# The share of S replaced by Te at which LaSO (Cmce) reaches a given lattice parameter b

Question: at which share of S replaced by Te does the lattice parameter b of LaSO (Cmce) reach 6.3475 Å, within 0.0200 Å? Calculations with PBE in VASP 6.6.1 answer it. Runs can be made only at 0, 25, 50, 75 and 100 %. Settings in between cannot be run.

First run: 75 %, giving 6.2429 Å.

The result is below the target. To find the direction, a second run is made at 100 %. Result: 6.3423 Å.

This lies within the tolerance. The search ends.